# Share of Ru replaced by Ir required for a given lattice parameter b in Ru (hcp)

The share of Ru replaced by Ir at which Ru (hcp) attains a lattice parameter b of 4.699 Å, within 0.003 Å, is sought through calculations with PBEsol in VASP 6.6.1. Results are available solely for 0, 25, 50, 75 and 100 %.

Initially, at 0 %, the value is 4.661 Å. The next run uses 50 % and gives 4.697 Å. It lies on the only remaining side, because the first run, at an extreme setting, was too low. As this lies within the tolerance, no further runs are needed. The search took two runs.